Locating a target density of states near the Fermi level among crystals that contain boron

Which of 17 crystals that contain boron has a density of states near the Fermi level of 0.40 states/eV per atom, within 0.02 states/eV per atom? We answer this by calculating candidates one by one with r2SCAN in Quantum ESPRESSO 7.5. These calculations start from structures previously relaxed with PBEsol. We already know the mean atomic mass of every candidate, as the table below shows.

| candidate | mean atomic mass (u) |
|---|---|
| RuWMoB2 (Cmmm) | 80.50 |
| BaB3C5 (Amm2) | 25.54 |
| FeMoB2 (Pmc2_1) | 43.35 |
| ReB2 (P6_3/mmc) | 69.28 |
| FeCoNi2B4 (Pm) | 34.43 |
| BP (WC type) | 20.89 |
| CoNi2PtB4 (Pm) | 51.83 |
| CoNi3B2 (Fmm2) | 42.77 |
| Co2B (I4/mcm) | 42.89 |
| Ni2B (I4/mcm) | 42.73 |
| MoB2 (P6/mmm) | 39.19 |
| CsB3C5 (Amm2) | 25.04 |
| BN (WC type) | 12.41 |
| TaB2 (P6/mmm) | 67.52 |
| LaB6 (Pm-3m) | 29.11 |
| MnCoB4 (Pmm2) | 26.19 |
| BP (rock salt) | 20.89 |

For crystals that contain boron, a higher mean atomic mass mostly goes with a higher density of states near the Fermi level, as earlier results show. We use this to choose among the candidates.

1. We begin with BN, which gives 0.20 states/eV per atom.
2. Being below the target, this points to a higher mean atomic mass, so we try FeCoNi2B4 at 34.43 u. It yields 0.40 states/eV per atom.

The result agrees with 0.40 states/eV per atom within the tolerance, so this is the crystal that was sought.